A screen of crystals of four elements by refractive index

Out of 12 crystals of four elements, which one has a refractive index of 2.21 (within 0.04)? To find out, we calculated the refractive index for the candidates one after the other, using r2SCAN+D3(BJ)-ATM in the unnamed code. From earlier calculations we already know the band gap for every candidate. These values are shown here:

| candidate | structure | band gap (eV) |
|---|---|---|
| MgCdSi2P4 | I-4 | 1.70 |
| Sr2NbAlO6 | Fm-3m | 3.51 |
| Ba3TaNbO8 | R3m | 5.29 |
| Ca2H3NO6 | P-62m | 3.35 |
| KLiNb2O6 | R3m | 2.99 |
| LaLuGa2O6 | R32 | 4.58 |
| YV2GaO8 | I-4 | 2.27 |
| Zn4SiSnO8 | F-43m | 2.08 |
| RbKNb2O6 | R3m | 2.84 |
| Sr2ZrTiO6 | I4/m | 3.13 |
| CaInAsO | P6_3mc | 1.34 |
| Mg2SiGeP4 | I-4 | 1.70 |

For crystals of four elements, a larger band gap usually goes along with a lower refractive index, based on earlier results. This helped us choose the next candidate.

First we calculated MgCdSi2P4: 2.94.

The value is above the target, so we picked Sr2NbAlO6, which has a larger band gap (3.51 eV). Its result is 2.06.

From a straight line through the last two results, the target lies at a band gap of about 3.20 eV. The nearest candidate left is Sr2ZrTiO6, with 3.13 eV, giving 2.20.

So this is the crystal we were looking for.